Here there are 11 crystals of space group P3m1, and the goal is the one whose band gap comes to 4.78 eV, within 0.20 eV. Each candidate is calculated separately with HSEsol, using VASP. The starting point is a set of structures relaxed with PBEsol, a different method from the one behind these results.

To guide the choice, this is the mean atomic mass of every candidate, already known:

```
candidate	mean atomic mass (u)
ZnHgS2	82.5
TiSi2SnO8	29.2
InBSbP	69.6
Al3As2P	43.6
Ga3BiSbP	95.1
AlGaAsN	46.4
GaBN2	27.1
CaZn3SeS3	51.4
Zn3BeSeS3	47.5
GaIn2Sb2N	92.8
Si3PbC4	42.4
```

What guides the choice is a trend in earlier results for crystals of space group P3m1: where the mean atomic mass is higher, the band gap is mostly smaller.

The first calculation is for Zn3BeSeS3, and the result is 3.08 eV. The value is too low. The next choice is therefore GaBN2, which has a lower mean atomic mass of 27.1 u, and its result is 4.73 eV. With that result, close to 4.78 eV, this crystal is the one the search was looking for.